# The strain normal to the plane of NaAuC2N2 (R-3) as a function of the biaxial strain in the (0001) plane

The question here is which biaxial strain in the (0001) plane brings the strain normal to the plane of NaAuC2N2 (R-3) to −0.518 % within 0.050 %, and we address it with r2SCAN in VASP. Because the runs could be performed only at -1, -0.5, +0.5 and +1 %, the search for the wanted value is restricted to these settings.

Starting at −0.5 %, the calculation returns 0.232 %. The value so far was too high. Because a crystal that is stretched in a plane usually gets thinner across it, the next run used +1 %, which gave −0.489 %. That is close enough to the target of −0.518 %, and the search is complete after two runs.